Question: at which pressure does the minimum direct gap of AlB5N6 (Amm2) reach 3.424 eV, within 0.010 eV? We answer this with LAK calculations in VASP 6.6.1. All calculations start from structures relaxed with rev-vdW-DF2. The list of possible settings is fixed: 0, 1.5, 3, 4.5 and 6 GPa. Runs at other settings are not possible.

At 0 GPa, the first calculation gives 3.572 eV. Run one sat at the edge of the available settings. The value it gave was too high. So the search can only move one way from here. Next up is 1.5 GPa, which gives 3.511 eV. A straight line through the last two points hits the target near 3.6 GPa. Running at 3 GPa, the closest setting, gives 3.462 eV. Drawing a straight line through the last two results gives about 4.2 GPa. The next run is at 4.5 GPa, the nearest option. The result is 3.419 eV. This matches 3.424 eV within the tolerance. No further runs are needed.